**Determination of the pressure that yields a prescribed lattice parameter c in KMg4As2P (P4/mmm)**

At which pressure does the lattice parameter c of KMg4As2P (P4/mmm) come to 9.7512 Å, within 0.0200 Å? This is determined below with r2SCAN in VASP 6.6.1. The settings considered here are restricted to 0, 1, 2, 3 and 4 GPa.

The first run, at 0 GPa, yields 10.2454 Å. It is known that pressure usually shortens the lattice parameters. With the current value too high, the calculation was therefore repeated at 2 GPa, which yielded 9.9279 Å. From a straight line through the two most recent results, the target is expected at about 3.1 GPa. The run is made at 3 GPa, the nearest available setting, and gives 9.8072 Å. Although the value moved toward the target, it did not reach it, and the search is continued at 4 GPa, which gives 9.7019 Å. The search therefore ends without a suitable setting. Although 9.7512 Å is bracketed by the results for 3 GPa and 4 GPa, neither is close enough. 4 GPa comes nearest, giving 9.7019 Å. By linear interpolation, the target would be reached at about 3.5 GPa.